Which of 16 films that contain gallium has an ionisation energy of 5.90 eV, to within 0.10 eV? I answer it with PBE in Quantum ESPRESSO, one candidate after another. Before these calculations, PBEsol serves to relax the crystal structures. The table below lists the band gap of each candidate from earlier calculations.

\begin{tabular}{lrrr}
\hline
candidate & crystal structure & film & band gap (eV) \\
\hline
GaInP2(110) & I-42d & 8.0 Å & 1.316 \\
GaAlN2(100) & Pmn2\_1 & 9.4 Å & 2.457 \\
Ga3SbAsP(11-20) & P3m1 & 8.1 Å & 0.866 \\
ScGa3O6(0001) & – & 9 Å, Sc at the surface & 2.454 \\
GaAlSb2(11-20) & R3m & 13.0 Å & 0.581 \\
GaInN2(11-20) & – & 7 Å, Ga at the surface & 0.911 \\
GaAlP2(11-20) & – & 8 Å, P at the surface & 1.295 \\
Sc4Ga3Bi2N9(10-10) & – & 8 Å, Bi at the surface & 0.155 \\
AlGaInN3(010) & Cm & 14.7 Å & 1.266 \\
GaBP2(11-20) & P3m1 & 7.0 Å & 0.936 \\
Sc2GaN3(10-10) & – & 8 Å, Sc at the surface & 0.844 \\
YGa3O6(0001) & – & 9 Å, Y at the surface & 1.323 \\
GaPO4(100) & I-4 & 9.9 Å & 3.333 \\
AlGaInSb3(11-20) & P3m1 & 8.9 Å & 0.724 \\
GaP(110) & zinc blende & 11.6 Å & 1.123 \\
NbGaO4(100) & I-4m2 & 7.6 Å & 3.009 \\
\hline
\end{tabular}

The choice follows a trend from earlier results for films that contain gallium: a larger band gap mostly comes with a higher ionisation energy.

For GaBP2(11-20), the first candidate, the ionisation energy comes out at 5.16 eV. The result falls short, so a crystal with a larger band gap comes next. For YGa3O6(0001) (1.323 eV) I get 2.46 eV. Against the rule of thumb, YGa3O6(0001) takes me further from the target. Clearly more than the band gap matters. Since the result lies below the target, I pick GaPO4(100), whose band gap is larger at 3.333 eV. It gives 8.48 eV. A straight line through the last two results puts the target at a band gap of about 2.472 eV. Of the crystals left, GaAlN2(100) comes nearest (2.457 eV), and it gives 5.86 eV. It falls within the tolerance, so this crystal is the one, found after four runs.